# Elastic constant C33 of crystals that contain zirconium: search for a target value

The elastic constant C33 was to come to 431.3 GPa, within 7.0 GPa, for one of 10 crystals that contain zirconium. The candidates were calculated singly with MACE-MPA-0 in MACE 0.3.16.

Values of the volume per atom from earlier calculations are given below for all candidates.

```
candidate	structure	volume per atom (Å³)
Ba3ZrRu2O9	P-3m1	14.01
ZrHfTi2N4	P4mm	10.93
Zr2TiNb2N5	R-3m	11.18
Zr3HfSi4O4	I4mm	13.30
Ba2Zr3PbO9	P4/mmm	15.25
ZrHfSiSnO8	I-4m2	12.45
Sr2ZrTaO6	P4/mmm	14.05
ZrHfSiC	P4/mmm	16.23
Ba4Zr5PbO15	P4/mmm	15.32
ScZrAg6	P-6m2	18.82
```

Previous results for crystals that contain zirconium indicated that the elastic constant C33 mostly fell as the volume per atom rose, those with a larger volume per atom having a lower elastic constant C33. The search followed this.

The search began with ZrHfTi2N4, which gave 469.1 GPa. Since the value exceeded the target, ZrHfSiSnO8, with its larger volume per atom of 12.45 Å³, was taken next, giving 432.2 GPa. Its result matched 431.3 GPa within the tolerance, which made it the crystal looked for.